Task: find which of 14 films with (110) faces had an electron affinity of 0.9 eV, within 0.1 eV. The electron affinity was calculated with revPBE in GPAW 26.7.0, one candidate at a time. Geometry: relaxed with PBEsol prior to the calculations recorded here.

The band gap of each candidate was already known from earlier calculations:

```
candidate      crystal structure                    film  band gap (eV)
Zn2SeO(110)                    –   8 Å, O at the surface          0.640
AgGaS2(110)                I-42d                   4.0 Å          2.585
Zn2TeSe(110)                   –  8 Å, Te at the surface          1.807
PbSe(110)              rock salt                   4.3 Å          1.592
ScInN2(110)               P4/mmm                   9.1 Å          0.147
ZrO2(110)               I4_1/amd                   8.5 Å          3.446
CsCl(110)              CsCl type                   5.8 Å          4.374
NaCl(110)              rock salt                  15.8 Å          4.551
AlN(110)             zinc blende                  10.8 Å          2.660
WSnTe2S2(110)               Imm2                   5.4 Å          0.543
CaYAsS(110)               P4/mmm                   8.5 Å          0.414
GaP(110)             zinc blende                   7.7 Å          1.308
NiS2(110)                   Pa-3                   3.9 Å          0.168
CdGeAs2(110)                   –  8 Å, As at the surface          0.612
```

Earlier results for films with (110) faces showed that those with a larger band gap mostly had a smaller electron affinity. This guided the choice of candidates.

Started with Zn2SeO(110), which gave 4.6 eV. Since the value was too high, the next candidate needed a larger band gap. CsCl(110), at 4.374 eV, was run and gave 1.0 eV. Its result lay within the tolerance, so this was the crystal looked for. The search ended after two runs.